Selecting one of the crystals of space group C2/m by its density

Among 10 crystals of space group C2/m, we look for a density of 4.322 g/cm³. A deviation of up to 0.200 g/cm³ is accepted. Candidates are calculated one by one with SevenNet-0, using SevenNet.

Known in advance: the mean atomic mass of each candidate. Here it is:

| candidate | mean atomic mass (u) |
|---|---|
| Mg2Bi2O7 | 52.60 |
| Sc6AlN7 | 28.20 |
| ZnSiO3 | 28.29 |
| HfRuPb2O6 | 79.00 |
| SiGeSn2O8 | 38.84 |
| MgHfZnSe4 | 83.44 |
| LaYCo4P4 | 58.74 |
| Mn2NiIr | 90.20 |
| Al2Ga2SnO8 | 33.85 |
| Al5Cu3Ag2 | 54.13 |

Earlier results for crystals of space group C2/m give a useful rule. A higher mean atomic mass mostly comes with a higher density. So the mean atomic mass guides the choice. We calculate HfRuPb2O6 first. It gives 9.820 g/cm³. This is too high. So the next crystal should have a lower mean atomic mass. We take ZnSiO3, with mean atomic mass 28.29 u. It gives 4.799 g/cm³. Too high. We move to a lower mean atomic mass and pick Sc6AlN7, whose mean atomic mass is 28.20 u. This gives 4.239 g/cm³. So the search ends with this crystal, close enough to 4.322 g/cm³.